# Searching crystals of space group Cm for a chosen band gap

Here the goal is a band gap of 2.835 eV, to within 0.050 eV, and the candidates are 11 crystals of space group Cm. Using LDA in SIESTA 5.4.2, we calculate them one at a time. The structures themselves were not relaxed in these calculations. That step had been done earlier with PBEsol.

Each candidate's mean atomic mass is known in advance, as the table shows:

| candidate | mean atomic mass (u) |
|---|---|
| YGa2BN4 | 36.9 |
| B4C | 11.1 |
| GaIn3As4 | 89.2 |
| GaIn3Sb3As | 106.8 |
| GaIn3P4 | 67.3 |
| AlGaIn2N4 | 47.8 |
| Mn2CuBiSe4 | 87.3 |
| Al2SbAs | 62.7 |
| GaIn3Sb4 | 112.7 |
| ZnCd2HgS4 | 77.4 |
| Hg4TeSeS2 | 134.1 |

Previous results give us a rule of thumb for crystals of space group Cm. When their mean atomic mass is higher, their band gap is mostly smaller, and this guides the choice.

Mn2CuBiSe4 goes first, and its band gap comes out at 0.340 eV. Since the value falls short, we look for a lower mean atomic mass and choose B4C, with 11.1 u. Its result is 2.859 eV. That settles it: this crystal is the one we were after.